Calculations with PBEsol in Quantum ESPRESSO 7.5 are used to find the biaxial strain in the (11-20) plane at which LiMnF3 (R-3) has a volume per atom of 10.90 Å³, within 0.01 Å³. Calculations can be carried out at -1.5, -1, -0.5 and 0 % and at no other settings.

The first run, at 0 %, gives 11.00 Å³. Because stretching a crystal usually gives it more volume, and the value so far is too high, the search was moved to -0.5 %. A value of 10.95 Å³ was found. A straight line through the last two runs reaches the target at about -1.00 %. The nearest available setting, -1 %, gives 10.90 Å³. With this, 10.90 Å³ is reached within the tolerance, and no further setting is tried.